The share of N replaced by P required for a target maximum gap near the Fermi level in TaNO (P2_1/c)

We sought the share of N replaced by P at which the maximum gap near the Fermi level of TaNO (P2_1/c) reaches 2.139 eV within 0.040 eV, using r2SCAN-L calculations in VASP. Prior to these calculations, the geometries were relaxed with HSE06. Calculations are available only at the following settings: 0, 4.17, 6.25 and 12.5 %.

The search started at 4.17 % with a result of 1.531 eV.

This is too low, and since the direction of change is not yet known, a second run was made at 12.5 %. It gives 1.414 eV.

Since the last step increased the deviation, we turned to the other side, at 0 %, which gives 2.158 eV.

With the target of 2.139 eV reproduced within the tolerance, the search is complete.